## Determination of the biaxial strain in the (001) plane required for a target effective hole mass in ZrSn2S6 (C2/m)

For ZrSn2S6 (C2/m), the biaxial strain in the (001) plane required to bring the effective hole mass to 1.314 mₑ, within 0.006 mₑ, was established by a series of GLLB-SC calculations with GPAW. The crystal structures had been relaxed beforehand with r2SCAN+D3(BJ). The available settings are restricted to -2.25, -1.5, -0.75 and 0 %.

At 0 %, a value of 1.331 mₑ was obtained. The first run sat at the edge of the available settings and exceeded the target. The search therefore moved inward to -1.5 %, where the result was 0.807 mₑ. The target lies between the results at -1.5 % and 0 %, so -0.75 % was chosen next. It gave 1.315 mₑ. Agreement within the tolerance was thereby reached after three runs, and the search was ended.